### Finding the right shear modulus among crystals of space group C2/c

Among 10 crystals of space group C2/c, is there one whose shear modulus comes to 89 GPa, within 7 GPa? The shear modulus of each candidate is worked out in turn, using PET-OMat-S in UPET 0.3.1.

The formation energy of every candidate is known from earlier calculations and is listed here.

```
candidate  formation energy (eV/atom)
Ta2NbC3                        −0.605
Ta3NbN4                        −1.099
Li5ZrP3                        −0.825
In2AuSb2                       −0.078
RbFeTe2                        −0.419
Li5HfP3                        −0.823
K3GaP2                         −0.388
HfSiGe                         −0.447
VWN2                           −0.705
LiAgPtH2                       −0.215
```

Previous results for crystals of space group C2/c suggest a useful rule: where the formation energy is higher, the shear modulus is mostly lower. The search makes use of this.

The search opens with Ta2NbC3, and the result is 173 GPa. Since the value is above the target, a crystal with a higher formation energy comes next. LiAgPtH2, whose formation energy is −0.215 eV/atom, yields 28 GPa. From the last two results, the linear estimate is a formation energy of about −0.379 eV/atom. K3GaP2 comes nearest among those not yet tried, with −0.388 eV/atom, and gives 3 GPa. The result for K3GaP2 is further from the target than before, against the rule of thumb, which means the formation energy does not tell the whole story. The search goes on regardless. Since the value is below the target, a crystal with a lower formation energy comes next. HfSiGe, whose formation energy is −0.447 eV/atom, yields 84 GPa. With 84 GPa, HfSiGe hits the target of 89 GPa, after four runs in total.